**Finding the right biaxial strain in the (0001) plane for a target strain normal to the plane of ScInN2 (R-3m)**

Using PBE in Quantum ESPRESSO 7.5, we search for the biaxial strain in the (0001) plane that gives ScInN2 (R-3m) a strain normal to the plane of 1.32 %, within a tolerance of 0.10 %. In this set of calculations, runs are possible at -2.4, -1.2, +1.2 and +2.4 % and nowhere in between.

Our first calculation is at −1.2 %, and it gives 0.63 %. So far the result is too low. We know that a crystal that is stretched in a plane usually gets thinner across it. That points us to −2.4 %, and this run gives 1.27 %. This lands close enough to 1.32 %, and we stop.